**Selecting from crystals of three elements by Debye temperature**

The task: find one of 15 crystals of three elements whose Debye temperature is 226.9 K, within 20.0 K. We calculate candidates one by one with PBE in the unnamed plane-wave code. The table below shows the mean nearest-neighbour distance for each candidate, taken from earlier calculations.

\begin{tabular}{lr}
\hline
candidate & mean nearest-neighbour distance (Å) \\
\hline
InAg7O4 (C2/m) & 2.1105 \\
W3MoO12 (Im-3m) & 1.9109 \\
Mg3Te2Se (P3m1) & 2.7032 \\
NbPO5 (P4/nmm) & 1.6034 \\
Si4GeSn (P3m1) & 2.4246 \\
ZrHfN2 (C2/m) & 2.2704 \\
YCoO3 (Pnma) & 2.0042 \\
Mg3ZnIn2 (P-62m) & 3.0198 \\
ZnCdAs4 (F222) & 2.5303 \\
TiWC2 (P4/mmm) & 2.1604 \\
GaAlN2 (P3m1) & 1.9261 \\
GaAlN2 (R-3m) & 2.0707 \\
TaVN2 (Imm2) & 2.1259 \\
ZnSiAs2 (I-42d) & 2.4134 \\
ZrHfN2 (Pmmn) & 2.2763 \\
\hline
\end{tabular}

Earlier results for crystals of three elements show that those with a larger mean nearest-neighbour distance mostly have a lower Debye temperature. We use this to guide the choice.

First we calculate Si4GeSn. We get 424.9 K.

We need a lower value, so we move to a larger mean nearest-neighbour distance. Mg3Te2Se has 2.7032 Å and gives 205.2 K.

A straight line through the last two results puts the target at a mean nearest-neighbour distance of about 2.6757 Å. ZnCdAs4 comes nearest among those left, with 2.5303 Å. It gives 231.9 K.

So this crystal is the one we want. The search ends.